The task is to find, among 12 crystals of three elements, one whose density equals 5.10 g/cm³ within 0.20 g/cm³. Each candidate is calculated in turn with UPET at the PET-OMat-S level.

The mean atomic mass of each candidate is already known and is listed below.

| candidate | mean atomic mass (u) |
|---|---|
| EuAgAs (P6_3/mmc) | 111.6 |
| CoNiAs2 (P-3m1) | 66.9 |
| MgTaHg6 (P-6m2) | 176.1 |
| In2SeN (R-3m) | 80.7 |
| MoTe3O12 (Im-3m) | 41.9 |
| TiNbAl6 (Cmmm) | 37.8 |
| MnFe6Co (P4/mmm) | 56.1 |
| ZrNb3N4 (Pmm2) | 53.2 |
| ZnSnH6 (Imma) | 23.8 |
| TiTaSi2 (P4/mmm) | 71.2 |
| Mg3CdSe4 (P-43m) | 62.7 |
| NbCrN2 (Imma) | 43.2 |

Among crystals of three elements, those with a higher mean atomic mass have mostly been found to have a higher density as well. The choice is guided accordingly. A first calculation is made for MnFe6Co, giving 8.23 g/cm³. The value exceeds the target. Next, ZnSnH6 is chosen for its lower mean atomic mass (23.8 u), and 2.65 g/cm³ is obtained. By a straight line through the last two points, the target lies near a mean atomic mass of 38.0 u. TiNbAl6, with 37.8 u, comes closest and gives 3.94 g/cm³. A straight line through the last two results puts the target at a mean atomic mass of about 50.4 u. Of the remaining candidates, ZrNb3N4 comes nearest (53.2 u) and gives 7.90 g/cm³. A straight line through the last two results puts the target at a mean atomic mass of about 42.3 u. Of the candidates left, MoTe3O12 comes nearest, at 41.9 u. It gives 5.01 g/cm³. This is the crystal that was sought, and the search ends after five runs.